For Ta3Cr3W2N4 (P4mm), the pressure is sought that gives a lattice parameter c of 14.9432 Å, with a tolerance of 0.0060 Å. All runs use PET-OMat-S in UPET 0.3.1. Only the settings 0, 2, 4 and 6 GPa are available for the calculations.

Starting at 0 GPa, the calculation yields 14.9821 Å.

At this stage the result is too high, and pressure usually shortens the lattice parameters. Setting 4 GPa is therefore run next. It gives 14.9041 Å.

The last two runs, joined by a straight line, place the target at about 2.0 GPa. At 2 GPa, the nearest setting available, the result is 14.9420 Å.

This meets the target of 14.9432 Å within the tolerance, and the search stops here.

All calculations performed are summarised in the following table, in chronological order.

| pressure (GPa) | c (Å) |
|---|---|
| 0 | 14.9821 |
| 4 | 14.9041 |
| 2 | 14.9420 |